# Which thickness of a film with (100) faces gives Si2CN4 (Aea2) the band gap we want?

The task is to find the thickness of a film with (100) faces at which Si2CN4 (Aea2) has a band gap of 5.139 eV, within 0.006 eV, using HSE06@PBE calculations in GPAW. These values rest on structures that had already been relaxed with a different method, PBEsol. Runs are possible at 5.5, 8.3, 11 and 13.8 Å, and at no other settings.

Starting at 13.8 Å, the calculation gives 5.155 eV.

With the first run at a limit of the range and its value too high, the remaining candidates all lie on one side. Trying 11 Å next gives 5.141 eV. That is within the tolerance, so the search ends after two runs.